### Screening sheets that contain molybdenum by energy above the bulk

We look for a crystal with an energy above the bulk of 0.55 J/m², give or take 0.01 J/m², among 10 sheets that contain molybdenum. Each candidate is calculated in turn with rev-vdW-DF2 in CP2K 2026.2.

Earlier calculations provide the layer spacing of every candidate, as summarized in the following table.

```
candidate	form	layer spacing (Å)
WMoTe4	3 layers	7.15
W2MoSe3S3	2 layers	6.46
ReMoSe2S2	2 layers	6.37
ReW2MoS8	2 layers	6.12
WMoTe3S	2 layers	7.12
WMoS4	2 layers	6.16
ReMoS4	3 layers	6.14
MoSe2	2 layers	6.56
MoTe2	3 layers	7.13
WMoO6	2 layers	7.11
```

In sheets that contain molybdenum, as earlier results show, the energy above the bulk mostly decreases as the layer spacing becomes larger. This served as our guide in the search.

1. The search begins with ReMoSe2S2. Its energy above the bulk is 0.47 J/m².
2. To bring the value up, we take ReMoS4, which has a smaller layer spacing (6.14 Å). This gives 0.55 J/m².

This is within the tolerance of the target value, so this crystal is the one we wanted and no further candidates need to be checked.